Among 11 crystals of space group P31m, one with an elastic constant C44 of 17 GPa within 4 GPa is sought. PET-MAD-S 1.6 calculations in UPET treat one candidate at a time.

Earlier calculations provide the mean nearest-neighbour distance for all candidates, as shown here.

```
candidate     mean nearest-neighbour distance (Å)
ScAl2In3N6                                   1.99
TiMoC                                        2.11
TiWN                                         2.07
Ga5SbAs6                                     2.49
Mg3TeS2                                      2.50
B6P5N                                        1.81
Al5GaN6                                      1.89
Al2Ga3InP3N3                                 2.07
Si2GeSn                                      2.43
TaNbN                                        2.15
Al3Ga2InP6                                   2.38
```

Among crystals of space group P31m, a larger mean nearest-neighbour distance has mostly gone with a lower elastic constant C44 in earlier results. The choice of the next candidate relies on this, within crystals of space group P31m only.

Starting with TiWN, the calculated elastic constant C44 is 123 GPa.

The result exceeds the target. Next is Mg3TeS2, whose mean nearest-neighbour distance is larger at 2.50 Å, and it gives 15 GPa.

The search stops here, since this crystal meets the target. Total: two runs.